Looking through crystals that contain arsenic for the right volume per atom

We had 12 crystals that contain arsenic and wanted one with a volume per atom of 23.47 Å³, give or take 0.40 Å³. Each candidate took its own PBEsol calculation in VASP, one after the other. The table below gave the mean atomic mass of each candidate, known before the search started.

| candidate | structure | mean atomic mass (u) |
|---|---|---|
| K2TaAsO6 | Fm-3m | 43.01 |
| TaNb3As2N2 | Cm | 79.69 |
| TaPb2AsO6 | Amm2 | 76.63 |
| CaMn2AsP | I4mm | 51.17 |
| BaEuCoAgAs2 | Pmm2 | 100.99 |
| La2BeAs2Te | P-6m2 | 94.05 |
| CaVAsO6 | Cm | 29.10 |
| Al3Ga4As7 | R3m | 63.16 |
| In4As2PN | Cm | 81.76 |
| TaNbAsP | Pmm2 | 94.94 |
| TaAgAs2 | R-3m | 109.67 |
| AlGa4AsP4 | R3m | 50.47 |

Among crystals that contain arsenic, earlier results showed a higher mean atomic mass mostly going with a larger volume per atom, and that guided which candidate we picked.

The first candidate was AlGa4AsP4, and its volume per atom came out as 20.66 Å³. It was too low, so we went for a crystal with a higher mean atomic mass. That was Al3Ga4As7, at 63.16 u, and it came out at 22.79 Å³. We drew a straight line through the last two points, which hit the target at a mean atomic mass of about 67.21 u. The closest remaining candidate was TaPb2AsO6 (76.63 u), and it came out at 14.57 Å³. For TaPb2AsO6 the value went the wrong way, which showed that mean atomic mass did not tell the whole story. The search continued. To bring the value up, the next pick had a higher mean atomic mass. It was BaEuCoAgAs2, whose mean atomic mass was 100.99 u, and the result was 23.32 Å³. That result met the target, and we were done after four runs.